**Reaching a target in-plane stress in MgZn5O6 (Cm) through the biaxial strain in the (001) plane**

The question is at which biaxial strain in the (001) plane the in-plane stress of MgZn5O6 (Cm) reaches 1.4 GPa, within 0.3 GPa. I answered it with PBE calculations in VASP 6.6.1. Only -1.6, -0.8, +0.8 and +1.6 % are available as settings for the runs.

The first run, at −0.8 %, gives −1.4 GPa. So far the value is too low. The next setting follows from the fact that more stretching needs more tensile stress, which points to +0.8 %. Its result is 1.3 GPa. This is close enough to 1.4 GPa, and the search ends after two runs.